**Finding the share of In replaced by Al that gives In4AsP3 (I2_12_12_1) a chosen bulk modulus**

For In4AsP3 (I2_12_12_1), we want the share of In replaced by Al that gives a bulk modulus of 66.29 GPa within 0.70 GPa. Calculations with PET-MAD-S 1.6+D3(BJ) in UPET settle this. The set of possible settings is limited to 0, 12.5, 62.5, 87.5 and 100 %.

The search begins with a run at 87.5 %, which gives 76.21 GPa. The value is above the target. Since one run gives no direction, we try 62.5 % next, which gives 72.06 GPa. A straight line through the two latest results hits the target at about 28 %. The closest setting is 12.5 %, with a result of 65.87 GPa. That is close enough to the target of 66.29 GPa, and the search stops.